Among 11 crystals of space group P-3m1, we look for a band gap of 5.8 eV, within 0.2 eV. Calculations with HSE03 in VASP handle one candidate at a time. A separate method, r2SCAN, was used to relax the structures first.

We already know the mean atomic mass of all candidates. Here it is:

| candidate | mean atomic mass (u) |
|---|---|
| NaAg3C2O6 | 39 |
| K2GeF6 | 29 |
| Al7InP8 | 34 |
| FePdTe2 | 104 |
| K2IrF6 | 43 |
| Al7InAs8 | 56 |
| BaCd2As2 | 102 |
| K2RhF6 | 33 |
| K3NaTe2O8 | 37 |
| K3NaSe2O8 | 30 |
| Zr2As2S | 73 |

For crystals of space group P-3m1, the mean atomic mass and the band gap tend to move in opposite directions. Earlier results show that a higher mean atomic mass mostly means a smaller band gap. The search follows that hint.

The search opens with FePdTe2. Its band gap is 0.0 eV. The result is too low. The next pick is K2IrF6, with a lower mean atomic mass of 43 u. It returns 1.6 eV. This is below the target. A candidate with a lower mean atomic mass should help, and K3NaSe2O8 has one, at 30 u. Its result is 5.7 eV. That makes this crystal the answer. It took three runs to find it.